We look for the biaxial strain in the (111) plane that brings the mean nearest-neighbour distance of Si (diamond) to 2.3859 Å, to within 0.0007 Å, calculating with PBE in SIESTA. The settings available for the runs were -1.5, 0, +1.5 and +3 %, and no others.

Our first run is at −1.5 %, and it comes out at 2.3576 Å. The value so far is too low. Since stretching a crystal usually moves its atoms apart, the next setting should lie on the side that corrects this, so we try 0 %, which gives 2.3814 Å. We are closer, but not there yet, so we continue in the same direction to +1.5 %, which gives 2.3838 Å. A straight line through the last two runs reaches the target at about +2.8 %. The nearest available setting is +3 %, which gives 2.3855 Å. The result is within the tolerance, so the search is complete after four runs in total.